To find the pressure at which BaSrZrHfO6 (P2/m) has a lattice parameter c of 5.7520 Å (within 0.0050 Å), I did a series of SCAN runs with VASP 6.6.1. The set-up only allows runs at 0, 2, 4, 6 and 8 GPa, so I can't check any intermediate values.

I started at 0 GPa, which gave 5.8460 Å. So far the value had come out too high. As pressure usually shortens the lattice parameters, the sensible next step was 4 GPa, and that run gave 5.7971 Å. Fitting a straight line to the last two runs points to about 7.7 GPa. The run at 8 GPa, as close to that as the settings allow, gave 5.7501 Å. That falls within the tolerance, so no further runs were needed.